### Which pressure gives the target volume per atom in TiPt3Si4 (Pm)

At which pressure does the volume per atom of TiPt3Si4 (Pm) reach 14.65 Å³, to within 0.02 Å³? Calculations with PET-OMAD-S in UPET 0.3.1 answer this. No setting other than 0, 1.5, 3, 4.5 and 6 GPa can be run.

The search begins at 0 GPa, which gives 14.98 Å³. 1.5 GPa is tried next because the value so far is too high and pressure lowers the volume per atom. The result is 14.85 Å³.

Drawing a straight line through the last two results puts the target near 3.8 GPa. At 4.5 GPa, the nearest available, the value is 14.61 Å³. The target lies between the results at 1.5 GPa and 4.5 GPa, so the next run is at 3 GPa. It gives 14.73 Å³. The results for 3 GPa and 4.5 GPa lie on either side of 14.65 Å³. These are adjacent settings, so there is nothing left to try, and neither is within the tolerance. Of the two, 4.5 GPa comes closer with 14.61 Å³. Interpolating linearly gives about 4.0 GPa for the target.